## Finding a wanted minimum direct gap among crystals of three elements

Which of 9 crystals of three elements has a minimum direct gap of 2.02 eV, within 0.20 eV? I calculate the minimum direct gap with HSE06@PBE in GPAW, one candidate at a time. The geometries were fixed in advance by a relaxation with PBEsol, and these calculations used them as they were. The table below gives the mean atomic mass of each candidate, which is known in advance.

```
candidate,structure,mean atomic mass (u)
HfSi3O8,R3m,32.56
GeSn3O8,Cmmm,46.40
LiBF4,P-43m,15.62
LiAlS2,Pmmm,24.51
K6ZnS4,P6_3mc,38.93
Mg3ZnO4,Pmmm,25.29
NaAlTe2,I4/mcm,76.29
Ag3PS4,Pmn2_1,60.35
Ga3InN4,Cm,47.50
```

Within crystals of three elements, the earlier data show that a higher mean atomic mass usually means a smaller minimum direct gap. This guides which crystal I look at next.

I start with HfSi3O8, whose minimum direct gap comes out as 6.11 eV. That is too high, so I turn to a crystal with a higher mean atomic mass: Ag3PS4, whose mean atomic mass is 60.35 u. It gives 2.24 eV. Too high, so the next candidate should have a higher mean atomic mass. I pick NaAlTe2, with 76.29 u, which gives 1.94 eV. With this crystal I have found the one with 2.02 eV, after three runs in all.